### Search among crystals of space group P3m1 for a set net spin moment per atom

The aim is to find which of 11 crystals of space group P3m1 has a net spin moment per atom of 2.26 μB, to within 0.08 μB. The net spin moment per atom is calculated for one candidate at a time with SCAN in VASP. The geometries come from an earlier relaxation with PBE.

The candidates and their density of states near the Fermi level, taken from earlier calculations, are shown below.

| candidate | DOS within 0.2 eV of the Fermi level (states/eV per atom) |
|---|---|
| NiAg2Pt | 0.471 |
| FeRhBiAs | 0.695 |
| Fe2NiPt | 0.904 |
| MnRhBiAs | 0.343 |
| TaCrCo | 0.771 |
| MnFe2Ni | 0.926 |
| YbMnCrBi2 | 0.423 |
| YScTi2O6 | 0.359 |
| FeNi | 0.823 |
| MnFe2Pt | 0.904 |
| Co7SiGe | 0.667 |

Candidates are picked using a trend seen in earlier results for crystals of space group P3m1, where a higher density of states near the Fermi level mostly goes with a larger net spin moment per atom. Co7SiGe is tried first and gives 1.19 μB. Too low, so MnFe2Ni is chosen next for its higher density of states near the Fermi level of 0.926 states/eV per atom. Its result is 2.31 μB. With this result the crystal sought has been found, and the search ends.